**Strain along [1-100] under uniaxial stress as a means to set the volume per atom of ZnS (wurtzite)**

At which strain along [1-100] under uniaxial stress does the volume per atom of ZnS (wurtzite) come to 19.929 Å³, within 0.010 Å³? This is answered with Stillinger-Weber in LAMMPS 22 Jul 2025. Values can be obtained at -3, -1.5, 0, +1.5 and +3 %, but not in between.

At 0 %, the first run gives 19.749 Å³. So far the value is too low. It is known that stretching a crystal usually gives it more volume. The search therefore moves to +1.5 %, which gives 19.836 Å³. By a linear estimate from the last two runs, the target lies at about +3.1 %. The next run is at +3 %, the closest setting. It gives 19.927 Å³. This meets the target of 19.929 Å³ within the tolerance. The search is complete.